To find the strain along [0001] under uniaxial stress at which Cd3Se2S (P3m1) has a volume per atom of 27.189 Å³ (within 0.020 Å³), calculations were run with PBEsol using GPAW. Calculations exist at 0, +1.2, +2.4 and +3.6 %. Settings in between were not run.

The first setting tried is +1.2 %, and the result is 26.956 Å³. So far the value is too low. It is known that stretching a crystal usually gives it more volume. This points to +3.6 % as the next setting, and the run there gives 27.192 Å³. Since this falls within the tolerance, the search is complete.